We look for the pressure at which the lattice parameter b of NiIrRu2 (P2/m) reaches 2.629 Å, within 0.002 Å, using PBEsol in Quantum ESPRESSO 7.5. We can run at 0, 5, 10 and 20 GPa only.

We start at 20 GPa and obtain 2.607 Å. Next comes 10 GPa, chosen because pressure usually shortens the lattice parameters and the value so far is too low. This run gives 2.628 Å. Since this falls within the tolerance, no further run is needed.